**How to find the pressure that gives HfSiO4 (I4_1/amd) a wanted Young's modulus**

Here we search for the pressure that gives HfSiO4 (I4_1/amd) a Young's modulus of 307 GPa, with a tolerance of 1 GPa, by running PBEsol calculations in Quantum ESPRESSO. Runs are available at 0, 3, 6 and 12 GPa and at no other settings.

Starting at 0 GPa, the calculation returns 283 GPa. The value from the first run, made at the end of the range, is too low. The remaining settings all lie on one side, so 6 GPa comes next. It yields 297 GPa. A straight line through the last two runs reaches the target at about 10.3 GPa. The nearest available setting is 12 GPa, which gives 307 GPa. This result is close enough to the target, so the search stops after three runs.